Task: find which of 10 crystals that contain magnesium has an effective electron mass of 0.26 mₑ, within 0.02 mₑ. The effective electron mass is calculated for one candidate at a time with PBE in GPAW. Before these calculations, each structure was relaxed with PBEsol.

Earlier calculations give the minimum direct gap of each candidate:

| candidate | structure | minimum direct gap (eV) |
|---|---|---|
| Mg3HgSe4 | Pm | 1.316 |
| Mg2ZnHgTe4 | Cm | 0.952 |
| MgZnAl4O8 | F-43m | 4.523 |
| MgZnIn4O8 | F-43m | 1.672 |
| MgCd2Se3 | Imm2 | 1.230 |
| MgBe3O4 | Pm | 5.610 |
| MgZnSi2O6 | R3 | 4.793 |
| Mg2Pt3O8 | R-3m | 1.835 |
| Mg4TeSe2S | P3m1 | 1.676 |
| MgZn2CdSe4 | Pm | 1.320 |

Earlier results for crystals that contain magnesium indicate that those with a larger minimum direct gap mostly have a larger effective electron mass, and the search uses this.

The search starts with MgZnIn4O8, whose effective electron mass comes out as 0.21 mₑ. Too low. A candidate with a larger minimum direct gap is next, Mg2Pt3O8 (1.835 eV), which gives 0.87 mₑ. The result lies above the target, so the search moves to a smaller minimum direct gap. Mg4TeSe2S, at 1.676 eV, gives 0.22 mₑ. The search ended without a match. Based on the results so far and the search rule, the wanted crystal should have a minimum direct gap between 1.676 eV and 1.835 eV, but no untried candidate falls in that range. The closest result was that of Mg4TeSe2S, at 0.22 mₑ.